### Candidates for a given formation energy among crystals of four elements

The question addressed is which of 10 crystals of four elements has a formation energy of -1.48 eV/atom, within 0.10 eV/atom. The formation energy is calculated one candidate at a time with PBE in the unnamed code.

Known values of the mean atomic mass are available for every candidate, as listed here.

| candidate | mean atomic mass (u) |
|---|---|
| Ba2SrTi3O9 (Cmmm) | 43 |
| In2BSb2P (P3m1) | 86 |
| Li4Ag4SO3 (Imm2) | 45 |
| BaSrTi2O6 (I4mm) | 42 |
| La2BeSb2Se (P-6m2) | 102 |
| Zn2Cd2SeS3 (Amm2) | 66 |
| Ti2Pb2N3F3 (Pmmm) | 61 |
| NbSb2AsO10 (Amm2) | 41 |
| CsVAs2Te7 (C2) | 112 |
| GaIn2Sb2N (P3m1) | 93 |

For crystals of four elements, it is known from earlier results that a higher mean atomic mass mostly goes with a higher formation energy. Candidates are chosen with this in mind.

A first calculation was made for Li4Ag4SO3, giving -0.90 eV/atom. The last result lies above the target, which points to a crystal with a lower mean atomic mass. NbSb2AsO10, at 41 u, produces -1.42 eV/atom. Since this crystal meets the target, it is taken as the result of the search, which required two runs.